# A screen of crystals that contain gallium for a chosen band gap

Calculations with rev-vdW-DF2 in VASP, performed for one candidate at a time, were used to find which of 9 crystals that contain gallium has a band gap of 0.88 eV, within 0.04 eV. Structural relaxation had been carried out beforehand with PBE+D3(BJ).

The mean atomic mass of each candidate is already known and listed below.

| candidate | structure | mean atomic mass (u) |
|---|---|---|
| Ga2TeSe2 | R3m | 85.00 |
| Ga5InTe6 | Cm | 102.42 |
| Ga3InS4 | P3m1 | 56.53 |
| GaIn3S4 | Cm | 67.80 |
| GaSe | P6_3/mmc | 74.35 |
| Ga3Se2S | Cm | 66.53 |
| Ga3InSe4 | P3m1 | 79.98 |
| GaTlTeSe | R3m | 120.17 |
| Ba2GaAuBr8 | P4mm | 98.38 |

Earlier results for crystals that contain gallium show that those with a higher mean atomic mass mostly have a smaller band gap, and this trend guided the choice of candidates. We began with Ga2TeSe2, whose band gap comes out as 0.00 eV. With the value below the target, we turned to Ga3InS4, whose mean atomic mass is lower at 56.53 u, giving 1.11 eV. Assuming a linear relation between the last two points, the target corresponds to a mean atomic mass of roughly 62.43 u. Among the candidates left, Ga3Se2S is closest at 66.53 u, and it yields 0.88 eV. This crystal is therefore the one sought, and the search ended after three runs.